Search over the thickness of a film with (10-10) faces for a target band gap of MgTe (wurtzite)

We searched for the thickness of a film with (10-10) faces that brought the band gap of MgTe (wurtzite) to 2.40 eV, within 0.02 eV, using PBEsol calculations performed with GPAW 26.7.0. The grid of settings comprised 4, 7.9, 11.9 and 15.8 Å only.

The initial setting was 4 Å, giving 2.88 eV. A value that was too high came from the first run, which used an extreme setting. The remaining settings all lay on one side, so 11.9 Å was taken next, with a result of 2.45 eV.

The value had moved towards the target without reaching it, so the search continued in the same direction at 15.8 Å, giving 2.41 eV. The result met the target of 2.40 eV within the tolerance, so no further runs were made.

The following table summarizes every run carried out for this section, in chronological order.

```
thickness (Å)  band gap (eV)
4                       2.88
11.9                    2.45
15.8                    2.41
```